### Reaching a target volume per atom in WMoSe4 (Pmmn) by varying the strain along [010] under uniaxial stress

Which strain along [010] under uniaxial stress gives WMoSe4 (Pmmn) a volume per atom of 19.406 Å³, within 0.020 Å³? We find out by calculation with GFN1-xTB in tblite 0.8.0. Only the settings -1, -0.5, 0, +0.5 and +1 % are open to us.

The starting point is -1 %. There the value is 19.161 Å³. So far the value is too low. We know that stretching a crystal usually gives it more volume. The search therefore moves to -0.5 %. The result is 19.244 Å³. Draw a straight line through the last two results. It meets the target near +0.48 %. We run the nearest setting, +0.5 %, and get 19.420 Å³. The result is close enough to 19.406 Å³. The search is complete after three runs.

The runs above are summarized in the table below. They appear in the order in which they were made.

```
strain (%)  volume per atom (Å³)
-1                        19.161
-0.5                      19.244
0.5                       19.420
```